Calculations with PBEsol in the unnamed plane-wave code were used to find the biaxial strain in the (100) plane at which MnCoP (Pnma) has a density of 7.45 g/cm³, within 0.01 g/cm³. The settings at which runs are possible are limited to -1.5, -1, -0.5 and 0 %.

A value of 7.41 g/cm³ was obtained from the first run, at 0 %.

The run so far gave a value that is too low, and stretching a crystal usually lowers its density. This points towards -0.5 %, which was run next and gave 7.45 g/cm³.

The tolerance is met by this value, so the search was concluded.